# Search over pressure for a wanted lattice parameter a of CsReO4 (I4_1/amd)

The question was at which pressure the lattice parameter a of CsReO4 (I4_1/amd) reaches 5.4842 Å, within 0.0200 Å. It was answered by calculations with PBEsol in VASP 6.6.1. Calculations are restricted to the settings 0, 2, 4, 6 and 8 GPa, and no others can be run.

At 0 GPa, the first run gave 5.9057 Å. It is known that pressure usually shortens the lattice parameters. With the current value too high, the search was therefore moved to 2 GPa, where 5.6947 Å was found.

A linear estimate from the last two runs puts the target at about 4.0 GPa, so the nearest setting available, 4 GPa, was used next. It gave 5.5699 Å. The last two runs, joined by a straight line, reach the target at about 5.4 GPa. The run at 6 GPa, the nearest available setting, gave 5.4809 Å. This lies within the tolerance, and the search was stopped after four runs.